**Search among point defects in crystals that contain carbon for a target substitution energy**

We set out to find which of 9 point defects in crystals that contain carbon has a substitution energy of 0.657 eV, within 0.100 eV, calculating the substitution energy with PBEsol in VASP for one candidate at a time. The table below lists the change in volume per atom of the candidates, taken from calculations carried out earlier.

| candidate | crystal structure | defect | change in volume (%) |
|---|---|---|---|
| TaSiC2 | P6_3mc | Bi-doped, cell of 32 atoms | 3.95 |
| Ti3GeC2 | P6_3/mmc | In-doped, cell of 48 atoms | 1.15 |
| Zr3CN2 | I4/mmm | O-doped, cell of 30 atoms | 0.09 |
| Y2MgC2 | P-6m2 | Au-doped, cell of 35 atoms | -0.48 |
| Pb2CBr2O3 | P4/mbm | Te-doped, cell of 32 atoms | 0.89 |
| Si5SnC6 | R3 | Sb-doped, cell of 48 atoms | 0.11 |
| VSi3C4 | P3m1 | P-doped, cell of 32 atoms | 3.59 |
| Nb2CS | P6_3/mmc | Te-doped, cell of 32 atoms | 2.33 |
| HfTiCN | P4mm | B-doped, cell of 32 atoms | 0.96 |

For point defects in crystals that contain carbon, previous results indicate that the substitution energy tends to be higher where the change in volume per atom is larger, and the choice of the next candidate followed this trend.

1. A first calculation, for B-doped HfTiCN, yielded a substitution energy of 2.757 eV.
2. The result was too high. We therefore chose a candidate with a smaller change in volume per atom, O-doped Zr3CN2 with 0.09 %, and obtained -1.689 eV.
3. A linear estimate from the latest two points places the target at a change in volume per atom of about 0.55 %, and Te-doped Pb2CBr2O3, whose change in volume per atom of 0.89 % is closest among those left, gave 2.628 eV.
4. A straight line through the last two results puts the target at a change in volume per atom of about 0.52 %. Of the remaining candidates, Sb-doped Si5SnC6 comes nearest with 0.11 %, and it gave 2.179 eV.

Taken together, the results so far and the rule that guided the search place the wanted crystal at a change in volume per atom between 0.09 % and 0.11 %, yet none of the untried candidates falls in that range, so the search ends here without a match. The closest result was that of Sb-doped Si5SnC6, at 2.179 eV.